Pressure and the lattice parameter a of ZnO (wurtzite)

This section asks one question. What pressure gives ZnO (wurtzite) a lattice parameter a of 3.1688 Å, within 0.0060 Å? Runs with PET-OMAD-S in UPET 0.3.1 settle it. Only the settings 0, 5, 10 and 20 GPa are available for runs.

At 0 GPa, the first run yields 3.2335 Å. A value that is too high calls for a change of setting. Since pressure usually shortens the lattice parameters, the change went toward 10 GPa. This gave 3.1675 Å. This matches the target within the tolerance, so the search ends after two runs.